Control of the volume per atom of AlSb (wurtzite) by biaxial strain in the (11-20) plane

Calculations with SevenNet-l3i5 in SevenNet were used to find the biaxial strain in the (11-20) plane at which AlSb (wurtzite) has a volume per atom of 30.12 Å³, within 0.03 Å³. The accessible settings are restricted to -1, -0.5, 0, +0.5 and +1 %.

At -1 %, the first calculation gave 29.95 Å³.

So far the result is too low. It is known that stretching a crystal usually gives it more volume. The search therefore moves to 0 %. There the value is 30.27 Å³.

A linear estimate from the last two runs places the target near -0.47 %. We used the nearest available setting, -0.5 %, and obtained 30.11 Å³.

With 30.11 Å³ at -0.5 %, the target was reached.